**Dependence of the density of LaBi3O8 (Cm) on biaxial strain in the (100) plane**

Aim: to find the biaxial strain in the (100) plane at which the density of LaBi3O8 (Cm) reaches 8.009 g/cm³, within 0.020 g/cm³. Method: PBEsol calculations in VASP. No setting other than 0, +1.5, +3 and +4.5 % can be used in the runs.

At 0 % the first result is 8.323 g/cm³. At this stage the result is too high, and stretching a crystal usually lowers its density. Setting +1.5 % is therefore run next. It gives 8.170 g/cm³. Drawing a straight line through the two latest results puts the target near +3.1 %, so the next run is at +3 %. It gives 8.013 g/cm³. The result agrees with the target of 8.009 g/cm³ to within the tolerance, so the search is complete after three runs.